Aim: find the pressure at which Lu2YScO6 (R32) has a lattice parameter a of 5.699 Å, within 0.004 Å, using MACE-MPA-0 in MACE. Calculations can be done at 0, 3, 6 and 12 GPa and at no other settings.

At 0 GPa, the first run gives 5.745 Å. The value so far is too high. Since pressure usually shortens the lattice parameters, the next run uses 6 GPa, which gives 5.698 Å. This is within tolerance of the target, so the search ends.